This section determines the biaxial strain in the (111) plane for which Rb2AgSbCl6 (Fm-3m) has a mean nearest-neighbour distance of 2.8255 Å, with a tolerance of 0.0020 Å. The calculations were done with GPAW 26.7.0 at the PBEsol level. Calculations are available only at the following settings: -2.4, -1.2, 0, +1.2 and +2.4 %.

The search starts at 0 %, with a result of 2.8413 Å.

The current result is too high. Since stretching a crystal usually moves its atoms apart, the next run uses -1.2 %, on the side this indicates. It gives 2.8259 Å. The deviation from the target is within the tolerance, which ends the search.